The question is at which share of Ni replaced by Cu the lattice parameter c of FeNi (P4/mmm) reaches 3.559 Å, within 0.002 Å. Calculations with PBEsol in VASP 6.6.1 answer it. The permitted settings are 0, 6.25, 12.5 and 25 %. Runs at other settings are not possible.

Starting at 6.25 % gives a value of 3.548 Å. The value is too low. One run gives no direction. The second run, at 0 %, yields 3.535 Å. A straight line through the two latest points reaches the target at roughly 11.5 %. The setting 12.5 % comes closest. The run there gives 3.559 Å. This lies within the tolerance, and the search ends.